# The volume per atom of crystals that contain mercury and selection of a candidate with the target value

Among 14 crystals that contain mercury, the one with a volume per atom of 24.77 Å³, within 0.70 Å³, was sought. The volume per atom was calculated for one candidate at a time at the r2SCAN level with VASP 6.6.1. Values of the mean atomic mass, available for all candidates beforehand, are collected below.

```
candidate     structure  mean atomic mass (u)
HgO              I4/mmm                   108
Hg2TeS            I-42d                   140
Zn3Hg3Te5O         P3m1                   121
Zn7Hg2Te6S3          Cm                    96
HgSO4            Pmn2_1                    49
Hg5Te2Se2S         Imm2                   145
MgHg3Te4             Pm                   142
Hg3Te2S           P-3m1                   148
Li2HgPb        P6_3/mmc                   105
Mg2ZnHgO4        P4/mmm                    47
Ag2HgSnSe2S2       Fmm2                    95
Mg2HgSe2S        Cmc2_1                    73
Hg2TeS              R3m                   140
MgHgTe2            R-3m                   120
```

For crystals that contain mercury, earlier results indicate that the volume per atom is mostly larger when the mean atomic mass is higher. This relation was applied in selecting the candidates.

1. The first candidate was Ag2HgSnSe2S2, for which a volume per atom of 26.40 Å³ was obtained.
2. Since the value exceeded the target, Mg2HgSe2S, with a lower mean atomic mass of 73 u, was calculated next, yielding 26.05 Å³.
3. The result lay above the target. Accordingly, a candidate with a lower mean atomic mass was selected, namely HgSO4 (49 u), which gave 12.85 Å³.

The search was ended without a match after three runs. From the results obtained and the rule used to guide the search, the wanted crystal would be expected to have a mean atomic mass between 49 u and 73 u, but none of the untried candidates falls within this interval. The closest value was found for Mg2HgSe2S, at 26.05 Å³.